### Which of the films that contain zinc has the required ionisation energy

The problem is to find which of 8 films that contain zinc has an ionisation energy of 6.2 eV, within 0.1 eV. The ionisation energy is calculated with optB88-vdW in CP2K, for one candidate at a time. The crystal structures used here had previously been relaxed with PBEsol. Earlier work has established the band gap of all candidates. The values are as follows.

| candidate | crystal structure | film | band gap (eV) |
|---|---|---|---|
| BaZn2P2(101) | I4/mmm | 11.4 Å | 0.5 |
| ZnCd2Te3(010) | Imm2 | 6.7 Å | 1.6 |
| Zn5SeS4(11-20) | R3m | 5.7 Å | 2.5 |
| ZnCd4Se3S2(100) | Imm2 | 8.3 Å | 1.6 |
| MgZnS2(11-20) | R3m | 3.9 Å | 3.1 |
| MgZn3O4(010) | Cm | 8.1 Å | 1.7 |
| Sr2ZnAsP(100) | Cmc2_1 | 6.3 Å | 0.2 |
| Zn5TeSe2S2(100) | Imm2 | 8.0 Å | 1.5 |

Earlier results for films that contain zinc show that those with a larger band gap mostly have a higher ionisation energy as well. This guides the choice of the next candidate.

For BaZn2P2(101), the first candidate, the ionisation energy is found to be 4.8 eV. Too low a value calls for a larger band gap. The next candidate is ZnCd2Te3(010), at 1.6 eV, and it yields 5.2 eV. The value lies below the target, which points to a crystal with a larger band gap. For Zn5SeS4(11-20), with 2.5 eV, the result is 6.2 eV. The result matches the target of 6.2 eV within the tolerance, so this is the crystal we were looking for.